## Matching a wanted bulk modulus among crystals that contain phosphorus

The search covers 10 crystals that contain phosphorus, looking for one with a bulk modulus of 50 GPa, within 6 GPa. Each candidate is calculated separately with PBEsol in the unnamed plane-wave code. Earlier calculations supply one number per candidate, the mean nearest-neighbour distance:

\begin{tabular}{lrr}
\hline
candidate & structure & mean nearest-neighbour distance (Å) \\
\hline
GaIn3As2P2 & Amm2 & 2.4947 \\
Ta2NbP3 & P-3m1 & 2.5042 \\
In5SbAs3P & R3m & 2.6256 \\
Al3Ga2InP6 & Pm & 2.3704 \\
In3AsPN & P3m1 & 2.3748 \\
RuOsP4 & P2\_1/c & 2.2730 \\
Ga2AsP & Pmn2\_1 & 2.3763 \\
Na4Mg4SbP3 & Cm & 2.6743 \\
BaSrPCl & P4/mmm & 3.1150 \\
In2SbP & P-4m2 & 2.6416 \\
\hline
\end{tabular}

A pattern from earlier results for crystals that contain phosphorus helps here: those whose mean nearest-neighbour distance is larger mostly have a bulk modulus that is lower. The search starts with RuOsP4, whose bulk modulus turns out to be 217 GPa. Since the result is too high, the search turns to BaSrPCl, whose mean nearest-neighbour distance is larger at 3.1150 Å. Its result is 40 GPa. The result is too low. Aiming higher, we pick a candidate with a smaller mean nearest-neighbour distance, namely In2SbP with 2.6416 Å, and obtain 53 GPa. This crystal meets the target, and the search stops here.